Memo: strain along [0001] under uniaxial stress needed to reach a target minimum direct gap for Mg3ZnO4 (R-3m)

To find the strain along [0001] under uniaxial stress that brings the minimum direct gap of Mg3ZnO4 (R-3m) to 3.364 eV (within 0.007 eV), a series of PBE+D3(BJ) calculations was run in VASP 6.6.1. Runs are available only at -0.5, 0, +0.5 and +1 %.

First, at +1 %: 3.276 eV. Run one was made at the end of the range and returned too low a value. That leaves settings on one side only. +0.5 % comes next and gives 3.314 eV. On a linear estimate the target lies at about −0.16 %. Running at the nearest available setting, 0 %, yields 3.351 eV. Not far enough yet. At −0.5 %, one step further, the result is 3.386 eV. The search ends without a match. The target of 3.364 eV lies between the results for −0.5 % and 0 %, two neighbouring settings, but neither is within tolerance. The closest is 0 %, with 3.351 eV. A straight line between the two results reaches the target at about −0.19 %.